Searching crystals of space group P3m1 for a chosen minimum direct gap

We look for a crystal among 13 crystals of space group P3m1 with a minimum direct gap of 1.0 eV, to within 0.1 eV. Each candidate is calculated separately, using LDA in FLEUR. We did not relax the structures with the same method: that step was done with r2SCAN. The following table gives the known mean atomic mass of each candidate.

| candidate | mean atomic mass (u) |
|---|---|
| Mg3CdTeS3 | 51.14 |
| AlIn2P3 | 58.26 |
| TiSiC2 | 24.99 |
| GeC | 42.32 |
| Zn2BeSeS2 | 47.14 |
| GaAlN2 | 31.18 |
| Mg2Cd4Se3S3 | 69.28 |
| Zn2CdS3 | 56.56 |
| MgCd2O3 | 49.52 |
| AlAgS2 | 49.74 |
| AlAgSe2 | 73.20 |
| AlAgO2 | 41.71 |
| MgZn2O3 | 33.84 |

For crystals of space group P3m1, earlier results suggest that the minimum direct gap is mostly smaller when the mean atomic mass is higher. The choice of candidates follows this trend. Our first calculation, for Mg2Cd4Se3S3, gives a minimum direct gap of 0.8 eV. The result is below the target. We move to a crystal with a lower mean atomic mass, AlIn2P3 at 58.26 u, and obtain 1.0 eV. This is the crystal the search was looking for.